### Finding a crystal with a given effective hole mass among crystals that contain silicon

The task: find one of 9 crystals that contain silicon whose effective hole mass is 1.31 mₑ, within 0.06 mₑ. We calculate candidates one by one with PBEsol in SIESTA. The crystal structures come from an earlier relaxation with LDA. The table below shows the band gap for each candidate, taken from earlier calculations.

| candidate | structure | band gap (eV) |
|---|---|---|
| Si9Ge | R3m | 0.42 |
| YTaSi2O8 | I-4m2 | 3.44 |
| Hf3Si3N8 | R3 | 2.71 |
| TaAlSi2O8 | I-4m2 | 3.83 |
| ScTaSi2O8 | I-4m2 | 3.65 |
| LaY2ScSi4O14 | C2 | 4.69 |
| Zr3Si3N8 | R3 | 2.40 |
| HfSi7C8 | P3m1 | 0.87 |
| ZrSi7C8 | P3m1 | 0.81 |

For crystals that contain silicon, earlier results link the two properties: when the band gap is larger, the effective hole mass is mostly larger. We choose candidates with this in mind.

First we calculate ScTaSi2O8. We get 2.23 mₑ. The result lies above the target. The next candidate needs a smaller band gap. We take Zr3Si3N8 (2.40 eV) and get 1.35 mₑ. This is the crystal we are looking for, so the search ends.